This search covers 12 films with (100) faces that contain phosphorus. The target is a minimum direct gap of 1.952 eV, within 0.030 eV. PBEsol calculations in VASP are run for one candidate at a time. Earlier calculations give the mean nearest-neighbour distance for every candidate. The following table lists them.

```
candidate         crystal structure    film  mean nearest-neighbour distance (Å)
Ga2AsP(100)                  Pmn2_1   7.9 Å                                 2.36
GaInP2(100)                  Pmn2_1  10.0 Å                                 2.39
AlGa4As4P(100)                I-4m2   6.0 Å                                 2.42
AlGa4P5(100)                  I-4m2   3.9 Å                                 2.29
AlGa2P3(100)                   Imm2   7.7 Å                                 2.33
In5As4P(100)                  I-4m2   6.4 Å                                 2.60
Ga5SbP4(100)                  I-4m2   3.9 Å                                 2.31
Ga3As2P(100)                 Pmn2_1   5.9 Å                                 2.39
Al2Ga2P3Cl3(100)                 C2   5.1 Å                                 2.35
In2PBr(100)                  Pmn2_1   8.3 Å                                 2.61
Al3In2AsP4(100)                Imm2   8.0 Å                                 2.39
Ga3Sb2P(100)                   Imm2   4.2 Å                                 2.41
```

Within films with (100) faces that contain phosphorus, the mean nearest-neighbour distances and minimum direct gaps from earlier results mostly move in opposite directions. A larger mean nearest-neighbour distance thus points to a smaller minimum direct gap. This guides which candidate is tried next.

The calculation for Ga2AsP(100) comes first. It yields 1.085 eV.

This is too low. A crystal with a smaller mean nearest-neighbour distance is next: AlGa4P5(100), with 2.29 Å. It gives 1.953 eV.

This crystal meets the requirement. The search ends after two runs.